We want the strain along [001] under uniaxial stress that brings the volume per atom of InAgS2 (P-4m2) to 25.051 Å³, with a tolerance of 0.009 Å³. To find it, we run calculations with PBE in ABINIT 10.8.3 at several settings. Only the settings -3.6, -2.4, -1.2 and 0 % are open to us, so we work with these.

Run one is at 0 % and yields 25.222 Å³. The value so far is too high. Since stretching a crystal usually gives it more volume, the next setting should be -2.4 %. It gives 25.107 Å³.

A linear estimate from the last two runs puts the target at roughly -3.6 %. The nearest setting we can use is -3.6 %, which gives 25.046 Å³. This is within the tolerance, so the search ends here.